**LiGaO2 (R-3m) and share of Ga replaced by Al: a step-by-step search for a wanted volume per atom**

In this example we want to find the share of Ga replaced by Al at which the volume per atom of LiGaO2 (R-3m) comes to 8.47 Å³, within 0.06 Å³. We answer this with calculations using PBEsol in VASP. Only 0, 33.3, 66.7 and 100 % are available as settings for the runs, and any answer must be chosen from among them.

We begin with a first run at 100 %, which gives 8.05 Å³.

Since the first run sat at the edge of the available settings and its value was too low, all remaining candidates lie on one side. Of these, 33.3 % comes next, and it gives 8.60 Å³.

The target now lies between the results at 33.3 % and 100 %, so the next run is at 66.7 %, which lies between them. It gives 8.32 Å³.

The search stops at this point because the target 8.47 Å³ falls between the results of the neighbouring settings 33.3 % and 66.7 %, and both lie outside the tolerance. The closer one is 33.3 %, giving 8.60 Å³. Interpolating along a straight line between the two results places the target at about 49 %.